Pressure of GaAs (zinc blende) as a function of volume per atom

At what volume per atom is the pressure of GaAs (zinc blende) equal to -1.9 GPa, within 0.4 GPa? r2SCAN50 calculations in VASP give the answer. The available settings are 21.234, 22.138, 22.59 and 23.041 Å³, and no others can be run.

The first run, at 23.041 Å³, gives -3.5 GPa. The value so far is too low. Since a smaller volume means a higher pressure, the next setting is 22.138 Å³. It gives -0.4 GPa. A straight line through the two latest runs points to about 22.57 Å³. The run at 22.59 Å³, closest to it, gives -2.0 GPa. The result lies within the tolerance, so no further run is needed.